Finding the biaxial strain in the (010) plane that gives SnSiO4 (Cmmm) a chosen band gap

The task here is to find the biaxial strain in the (010) plane that brings the band gap of SnSiO4 (Cmmm) to 3.65 eV, with a tolerance of 0.05 eV. The answer comes from calculations with HSEsol using VASP. Before these calculations, the structures had been relaxed with another method, PBEsol. Calculations are available only at the following settings: -1.2, 0, +1.2 and +2.4 %.

The first run, at 0 %, gives 3.97 eV. This is too high, and a single run does not show which way to go. So a second run is made at +2.4 %. It gives 3.32 eV. From a straight line through the two most recent results, the target lies at about +1.2 %. So the next run is at +1.2 %, the nearest available setting. It gives 3.64 eV. That is close enough to 3.65 eV, and the search stops after three runs.

To summarize, the table that follows gives each run in turn, in the order in which they were made.

```
strain (%)	band gap (eV)
0	3.97
2.4	3.32
1.2	3.64
```